We have 10 crystals of space group I4/mmm and want one with a Fermi velocity of 10.971 ×10⁵ m/s, give or take 0.400 ×10⁵ m/s. The Fermi velocity is obtained from PBEsol calculations in GPAW 26.7.0, for one candidate after another. For reference, the table below lists the volume per atom of every candidate, taken from earlier calculations.

| candidate | volume per atom (Å³) |
|---|---|
| Ti2Cu | 14.863 |
| AlHg3 | 21.861 |
| InCo2Ni | 12.553 |
| InHg3 | 23.875 |
| Al2Cu | 14.344 |
| MnAu2 | 16.217 |
| NbSi2 | 14.500 |
| GaHg3 | 22.319 |
| Si2Pb | 20.452 |
| NiMo2 | 13.887 |

We choose with a rule drawn from earlier results for crystals of space group I4/mmm: a larger volume per atom mostly means a higher Fermi velocity.

For the first candidate, InCo2Ni, the calculation gives 2.237 ×10⁵ m/s. That is too low, so next we take a crystal with a larger volume per atom: Si2Pb, whose volume per atom is 20.452 Å³. It gives 10.935 ×10⁵ m/s. The search is therefore over: this crystal meets the requirement.